This section searches 17 crystals that contain zinc for one with a mean nearest-neighbour distance of 3.198 Å, within 0.050 Å, calculating one candidate at a time with r2SCAN in VASP.

The following table lists the known mean atomic mass of every candidate.

| candidate | structure | mean atomic mass (u) |
|---|---|---|
| ZnPb2Te2Se | I4/mmm | 135.7 |
| Zn3SiSe | P3m1 | 60.6 |
| Zn3Be2Se4S | R3m | 56.2 |
| ZnNiRu2 | P4/mmm | 81.6 |
| Zn7HgTe8 | Pm | 104.9 |
| Y3ZnAg2 | P-3m1 | 91.3 |
| ZnInPTe | R3m | 84.7 |
| Mg2ZnHgO4 | P4mm | 47.3 |
| Zn2PbTe2Se | Cm | 112.0 |
| CsZnBi | P4/nmm | 135.8 |
| MgZn2CdSi2O8 | C2/m | 32.3 |
| ZnMoN2 | P-6m2 | 47.3 |
| Zn3SeS2 | Imm2 | 56.5 |
| Zn7Te5SeS | Cm | 86.2 |
| ZnGeAsP | I2_12_12_1 | 61.0 |
| ZnO | P4_2/mnm | 40.7 |
| CaZnF4 | I4_1/a | 30.2 |

Earlier results for crystals that contain zinc show that those with a higher mean atomic mass mostly also have a larger mean nearest-neighbour distance. This guides the choice of candidates. For CaZnF4, the first candidate, the result is 2.000 Å. The next candidate, ZnPb2Te2Se, has a higher mean atomic mass (135.7 u), as the last result was too low. It gives 2.694 Å. This is too low, so a crystal with a higher mean atomic mass comes next: CsZnBi, whose mean atomic mass is 135.8 u. It gives 3.187 Å. That is close enough to 3.198 Å, so the search stops after three runs.